To find the pressure that brings the mean nearest-neighbour distance of AlN (wurtzite) to 1.8779 Å, within a tolerance of 0.0008 Å, a sequence of MEAM calculations was run with LAMMPS 22 Jul 2025. Only the settings 0, 1.5, 3, 4.5 and 6 GPa are accessible to the calculations, which restricts the comparison to these points.

The opening run is made at 0 GPa and returns 1.8930 Å.

The result so far was too high, and since pressure usually brings the atoms closer together, the next run used 1.5 GPa, which gave 1.8890 Å.

A straight line through the last two runs reaches the target at about 5.7 GPa, and the nearest available setting, 6 GPa, gives 1.8779 Å.

This meets the target: at 6 GPa the result is 1.8779 Å, reached after three runs.